For HfSiC2 (P-4m2), we seek the biaxial strain in the (001) plane that brings the density to 7.279 g/cm³, allowing a deviation of 0.009 g/cm³. The values come from VASP calculations with r2SCAN. Calculations are available at -0.75, 0, +0.75 and +1.5 % and at no other settings.

A first calculation is made at 0 % and returns 7.338 g/cm³. It is known that stretching a crystal usually lowers its density. Given a value that is too high, the search turns to +0.75 %, where the result is 7.277 g/cm³. That is close enough to the target of 7.279 g/cm³, so no further run is needed. Exactly 7.279 g/cm³ would, by interpolation, correspond to roughly +0.725 %.